### The density of crystals that contain vanadium and the search for a wanted value

The question here is which of 13 crystals that contain vanadium has a density of 8.78 g/cm³, within 0.30 g/cm³. The density is calculated with PBE in Quantum ESPRESSO 7.5, for one candidate at a time. The mean atomic mass is already known for every candidate and is listed in the table below.

\begin{tabular}{lrr}
\hline
candidate & structure & mean atomic mass (u) \\
\hline
VH & rock salt & 26 \\
V2CoNi3Sn2 & Pn-3m & 72 \\
MgVPI & P4/mmm & 58 \\
ZrV & CsCl type & 71 \\
MgV2O6 & C2/m & 25 \\
Ti2VC3 & I4/mmm & 30 \\
VWGe4 & P4/mmm & 88 \\
Ta3Nb2VN6 & P-6 & 72 \\
Ti5V2C2N5 & R3m & 31 \\
VCrO4 & Cmcm & 28 \\
VOs2Si & Heusler & 115 \\
Nb2V2WC5 & R-3m & 53 \\
VAl & WC type & 39 \\
\hline
\end{tabular}

In earlier results for crystals that contain vanadium, the mean atomic mass and the density have mostly risen together, so that a higher mean atomic mass points to a higher density. This serves as a guide for the search.

The search starts with VWGe4, and the result is 9.62 g/cm³. The value is above the target, and the next candidate is therefore V2CoNi3Sn2, whose mean atomic mass of 72 u is lower. Its result is 8.66 g/cm³. That agrees with 8.78 g/cm³ within the tolerance, so this crystal is the one we were looking for.